### Search over strain along [100] under uniaxial stress for a prescribed mean nearest-neighbour distance of Mg6ZnCdO8 (C2/m)

At which strain along [100] under uniaxial stress does the mean nearest-neighbour distance of Mg6ZnCdO8 (C2/m) come to 2.166 Å within 0.001 Å? This was determined from a series of vdW-DF calculations performed with SIESTA. Runs are available at 0, +0.75, +1.5 and +2.25 % and at no other settings.

At 0 %, the calculated value is 2.162 Å. The value obtained so far is too low. Since stretching a crystal usually moves its atoms apart, the next run was made at +0.75 %, which gives 2.165 Å. With the target of 2.166 Å now matched within the tolerance, the search ends after two runs.